We calculate the volume per atom of LiInSe2 (R3m) with PBE in GPAW 26.7.0 at several values of the share of In replaced by Ga, and stop when it reaches 25.897 Å³ within 0.100 Å³. We restrict the search to 0, 25, 50, 75 and 100 %, since the setup allows runs at these settings only.

Our first run uses 50 % and returns 25.622 Å³. We are below the target, but one result cannot show the direction. A second run at 0 % gives 27.024 Å³. With the target bracketed by 0 % and 50 %, we choose 25 % next and obtain 26.322 Å³. The search ends without a match. Settings 25 % and 50 % are neighbours and enclose 25.897 Å³, yet both miss the tolerance. Of the two, 50 % gives the closer value, 25.622 Å³, and a linear estimate places the target near 40 %.